A lattice parameter a of 6.91 Å, within 0.09 Å, is sought among 8 crystals of space group I-43d. For this purpose, the candidates are calculated individually with Quantum ESPRESSO 7.5 at the PBE level.

The table below summarizes the mean atomic mass of each candidate, which does not need to be calculated.

```
candidate  mean atomic mass (u)
Si3P4                      29.7
Zr3N4                      47.1
Ge3N4                      39.1
Sr4Bi3                    139.6
Si3As4                     54.8
Sn3N4                      58.9
Si3Sb4                     81.6
Si3N4                      20.0
```

Among crystals of space group I-43d, earlier results indicate that the lattice parameter a is mostly larger where the mean atomic mass is higher. This trend was used in selecting candidates. For Sn3N4, the first candidate, the lattice parameter a is calculated to be 7.54 Å. Since the value is too high, the search moves to a lower mean atomic mass. For Ge3N4, with 39.1 u, 6.88 Å is obtained. As this value lies within the tolerance of the target, the search among the crystals was concluded with this candidate.